Strain along [110] under uniaxial stress and the transverse strain of SrCaTi2O6 (I-42m)

Task: find the strain along [110] under uniaxial stress at which SrCaTi2O6 (I-42m) has a transverse strain of -0.294 % (tolerance 0.030 %). Method: rigid-ion Morse, in LAMMPS. The admissible settings are -1, -0.5, +0.5 and +1 %, and no others.

First result, at +0.5 %, is -0.154 %. It is known that a crystal that is stretched in one direction usually shrinks across it. With the value too high, the search moves to +1 %, which gives -0.303 %. That meets the target of -0.294 % within the tolerance, so no further run is needed. Exact value -0.294 %: at about +0.970 %, by interpolation between runs.